Selecting from crystals of space group P2/c by band gap

The search covers 13 crystals of space group P2/c, with a band gap of 1.285 eV, within 0.100 eV, as the aim. One candidate at a time is calculated with r2SCAN in the unnamed code.

Earlier calculations supply the volume per atom of the candidates, which the table below collects.

```
candidate	volume per atom (Å³)
ZrTiO4	12.86
NbTlO4	12.83
NiWS4	16.60
NiWSe4	19.23
DyTaO4	12.35
AlGaCu2O4	10.39
ZrTiS4	22.13
Mg2ZnSn2	23.77
NiWO4	10.60
Mg2ZnSi2	18.98
GeSnO4	10.44
TiSiGe	14.89
YNbO4	12.22
```

The choice is guided by earlier results for crystals of space group P2/c, in which the band gap is mostly smaller where the volume per atom is larger.

1. The first candidate is GeSnO4, with a band gap of 2.417 eV.
2. Since the result lies above the target, the next candidate should have a larger volume per atom. The choice is TiSiGe (14.89 Å³), giving 0.000 eV.
3. A straight line through the last two results puts the target at a volume per atom of about 12.52 Å³. Of the crystals left, DyTaO4 comes nearest, at 12.35 Å³, and gives 1.355 eV.

With this value inside the tolerance, the search is complete after three runs.